The Drude plasma energy is to be calculated, candidate by candidate, for 14 crystals that contain silver until one matches 4.2 eV within 0.2 eV. All runs use PBEsol in Quantum ESPRESSO. For each candidate, the Fermi velocity is known from earlier calculations and is listed below.

| candidate | structure | mean Fermi velocity (×10⁵ m/s) |
|---|---|---|
| CuAg2 | I4/mmm | 10.577 |
| Ag3Pd | Cu3Au type | 8.866 |
| CuAgIrRu | P3m1 | 4.729 |
| AlAg | P4/mmm | 9.142 |
| AgAu3 | Pmm2 | 11.058 |
| AgBi | P4/mmm | 11.625 |
| LaAg | CsCl type | 4.703 |
| TiAl2Ag | P4/mmm | 4.589 |
| Ag2RhIr | P3m1 | 3.918 |
| MgAg | R-3m | 11.212 |
| AgRu | R-3m | 3.721 |
| TiAlAg2 | P4mm | 3.903 |
| TiAgIr2 | P4/mmm | 3.108 |
| TiGa2Ag | P4/mmm | 4.871 |

The choice of the next candidate follows a trend seen in earlier results for crystals that contain silver: a higher Fermi velocity mostly accompanies a higher Drude plasma energy.

First, CuAgIrRu is calculated, yielding 6.2 eV. Since the value lies above the target, we choose TiAgIr2, a crystal with a lower Fermi velocity (3.108 ×10⁵ m/s). It returns 4.3 eV. The search ends with TiAgIr2, whose result of 4.3 eV matches 4.2 eV after two runs.